Share of S replaced by Se as a control parameter for the density of Cd4TeS3 (Pmm2)

The aim here is to find the share of S replaced by Se at which the density of Cd4TeS3 (Pmm2) equals 5.189 g/cm³ to within 0.030 g/cm³. The calculations use PET-OMat-S as implemented in UPET 0.3.1. Calculations are available only at 0, 33.3, 66.7 and 100 %.

A first calculation at 100 % yields 5.378 g/cm³. A value that is too high at the extreme setting of the range leaves only one direction open. The search continued with 33.3 % and obtained 5.089 g/cm³. A linear estimate from the last two runs places the target near 56 %. The closest setting that can be used is 66.7 %, and it yields 5.245 g/cm³. Between 33.3 % and 66.7 % no further setting is available, and neither of their results lies within the tolerance of the target value. The target, 5.189 g/cm³, would be reached at about 55 % on a straight line between them. The closest result is that of 66.7 %, 5.245 g/cm³.